It was to be determined at which biaxial strain in the (001) plane the mean nearest-neighbour distance of BaCaTi2O6 (Imm2) comes to 2.045 Å within 0.001 Å. Calculations were performed with MACE 0.3.16 at the MACE-MPA-0+D3(BJ) level. Calculations can be performed only at the following settings: -2, -1, 0, +1 and +2 %.

A first calculation was made at 0 %, yielding 2.051 Å.
So far the result is too high. It is known that stretching a crystal usually moves its atoms apart. Accordingly, -2 % is chosen as the next setting, and 2.038 Å is obtained.
Drawing a straight line through the last two points yields about -0.9 % for the target. The next run was therefore performed at -1 %, giving 2.045 Å.
The tolerance is met, and the search is concluded with three runs in total.